Matching a target band gap across crystals of space group Cmc2_1

For 14 crystals of space group Cmc2_1, HSE06@PBE calculations in GPAW 26.7.0 determine the band gap one crystal at a time until one matches 4.233 eV within 0.100 eV. Before these calculations, we relax all crystal structures with PBEsol. The following table gives the known mean atomic mass for all candidates.

| candidate | mean atomic mass (u) |
|---|---|
| Al3PN2 | 23.3 |
| Ag5SbS4 | 78.9 |
| GeSb2O5 | 49.5 |
| MgGeO2 | 32.2 |
| Li2PbO3 | 44.8 |
| ZrGeTe4 | 112.4 |
| RbKS3 | 44.1 |
| TaAlO4 | 45.3 |
| K2Se3 | 63.0 |
| BaSrSi2N4 | 42.1 |
| K2S3 | 34.9 |
| Ga2InAs3 | 79.8 |
| RbYCdAs2 | 87.3 |
| Ga4CO4 | 39.4 |

Earlier results for crystals of space group Cmc2_1 show that those with a higher mean atomic mass mostly have a smaller band gap. This guides the choice among the candidates.

BaSrSi2N4 comes first and gives a band gap of 4.114 eV. To raise the value, the next candidate is Ga4CO4, with a lower mean atomic mass of 39.4 u. It gives 4.193 eV. With this result inside the tolerance, the search is complete.